For Cu (hcp), we look for the biaxial strain in the (0001) plane at which the strain normal to the plane comes to 1.019 %, allowing a deviation of 0.100 %. Each run uses MEAM in LAMMPS 22 Jul 2025. Calculations are available only at the following settings: -1.6, -0.8, +0.8 and +1.6 %.

At -0.8 %, the first result is 0.516 %.

Recall that a crystal that is stretched in a plane usually gets thinner across it. The value so far being too low, the next run takes -1.6 %, and the result is 1.003 %.

Since this result is within the tolerance of the target, no further run is needed.